## Screening crystals of space group Cm for a target band gap

Target: a band gap of 0.97 eV, within 0.20 eV, among 11 crystals of space group Cm. Each candidate is calculated with HSE06@PBE in GPAW 26.7.0, one after the other. Before these calculations, all structures had been relaxed with r2SCAN.

For all candidates, the mean atomic mass is known beforehand:

```
candidate,mean atomic mass (u)
Ga5As4P,67.93
Ge5Te4S,90.56
Al3InSb3As,79.50
TaNbO5,50.55
ZnCd4SeS4,72.22
AlGaInP3,50.74
Al6GaAs6P,50.87
Rb2Au2I5Cl,123.48
Al6AsP5,32.64
LaYO3,55.16
Ge2Sb2Te4Se,108.68
```

Earlier results for crystals of space group Cm show that those with a higher mean atomic mass mostly have a smaller band gap. The search uses this to choose the next candidate.

1. For ZnCd4SeS4, the first candidate, the result is 1.83 eV.
2. With the value too high, Ge5Te4S follows, with a higher mean atomic mass of 90.56 u. It yields 0.76 eV.
3. From the last two results, a linear estimate puts the target at about 86.96 u in mean atomic mass. Among those left, Al3InSb3As is nearest at 79.50 u, and its result is 0.91 eV.

This crystal is the one that was looked for, and the search ends after three runs.